At which biaxial strain in the (0001) plane does the in-plane stress of Ga3SbAsP (P3m1) reach -2.4 GPa, within 0.2 GPa? Calculations with LDA in CP2K 2026.2 answer this. We can run the calculation at -1.5, -0.75, +0.75 and +1.5 % only.

At +0.75 %, the first run gives 1.1 GPa.

The current value is too high. Physics tells us that more stretching needs more tensile stress. This points to -0.75 %, which gives -1.2 GPa.

From the last two runs, a straight line puts the target at about -1.53 %. The nearest setting is -1.5 %. There we get -2.5 GPa.

The result is close enough to -2.4 GPa. The search ends after three runs.